# Searching crystals that contain gold for a given product of resistivity and mean free path

Problem: which of the 9 crystals that contain gold has a product of resistivity and mean free path of 13.031 ×10⁻¹⁶ Ω m², to within 0.200 ×10⁻¹⁶ Ω m²? The product of resistivity and mean free path is calculated with PBEsol in the unnamed code, one candidate at a time.

For reference, earlier calculations provide the volume per atom of every candidate:

```
candidate     structure  volume per atom (Å³)
Ag3Au              Pmm2                16.743
AgAu3              Cmmm                16.886
AuSnSb           Pmn2_1                25.288
YGaAu          P6_3/mmc                20.164
Ga2Au      antifluorite                18.782
AuSn             P2_1/m                21.485
AuRu            WC type                15.171
Ag3Au            I4/mmm                16.709
CdAg2Au           P-3m1                17.387
```

In earlier results for crystals that contain gold, the volume per atom and product of resistivity and mean free path mostly rise together, a larger volume per atom going with a larger product of resistivity and mean free path. This shapes the choice.

The first candidate is Ag3Au (I4/mmm). Its product of resistivity and mean free path comes out at 9.230 ×10⁻¹⁶ Ω m². Too low. We therefore take YGaAu, whose volume per atom is larger (20.164 Å³), and obtain 13.022 ×10⁻¹⁶ Ω m². The result agrees with the target of 13.031 ×10⁻¹⁶ Ω m² within the tolerance, so this is the crystal sought.